**Selecting a crystal from crystals that contain aluminium by its formation energy**

Which of 11 crystals that contain aluminium has a formation energy of -0.8014 eV/atom, within 0.1000 eV/atom? The formation energy is calculated for one candidate at a time with PBE in VASP. Previous calculations have determined the mean nearest-neighbour distance of each candidate. These values are collected in the table below.

```
candidate	mean nearest-neighbour distance (Å)
Sc2Al2SiO8 (Cm)	1.8475
AlNi5 (C2/m)	2.4975
AlAgMo2O8 (P2)	1.8712
BaAl4 (I4/mmm)	2.8729
YAl4N5 (I4/m)	1.9882
Al5In3Au4 (P-42m)	2.6686
TiAl2Ir (I4/mmm)	2.6804
Al3Ga4As7 (R3m)	2.4840
LuAl2FeO6 (R32)	1.9275
Al4NiRhRu2 (R-3m)	2.5460
LaY2AlO6 (Cm)	2.0707
```

In earlier results for crystals that contain aluminium, the formation energy mostly rises with the mean nearest-neighbour distance, so that a larger mean nearest-neighbour distance goes with a higher formation energy. The candidates are chosen accordingly.

The search begins with LaY2AlO6, which gives -3.2421 eV/atom.

The last result falls short of the target, so BaAl4 is calculated next, with a larger mean nearest-neighbour distance of 2.8729 Å. It gives -0.2425 eV/atom.

By a straight line through the two latest results, the target lies near a mean nearest-neighbour distance of 2.7234 Å. So next is TiAl2Ir, at 2.6804 Å: -0.6072 eV/atom.

The last two results, joined by a straight line, meet the target at a mean nearest-neighbour distance of about 2.5779 Å. Of the remaining crystals, Al4NiRhRu2 (2.5460 Å) is closest. It gives -0.8111 eV/atom.

With this result inside the tolerance, the crystal is identified, and the workflow stops after four runs.